Searching crystals of space group Imma for a given minimum direct gap

Which of 10 crystals of space group Imma has a minimum direct gap of 3.38 eV, within 0.10 eV? To answer this, the candidates are calculated one at a time with LDA in CP2K. For each candidate, the volume per atom is already known from earlier calculations. The following table gives these values.

```
candidate  volume per atom (Å³)
YAlO3                      9.75
Mg2SnO4                   11.37
ZnAlGaO4                   9.69
MgAlGaO4                   9.80
MgTiO3                     9.89
MgGaInO4                  11.50
Si2Ge                     20.25
TiZnO3                     9.81
Cd2SnO4                   13.68
MgScGaO4                  10.96
```

The choice is guided by earlier results. For crystals of space group Imma, those with a larger volume per atom mostly show a smaller minimum direct gap.

The search begins with Cd2SnO4, which gives 0.24 eV. Since this is too low, ZnAlGaO4 is chosen next. Its volume per atom, 9.69 Å³, is smaller. It gives 3.36 eV. This crystal fits. Two runs were made in all.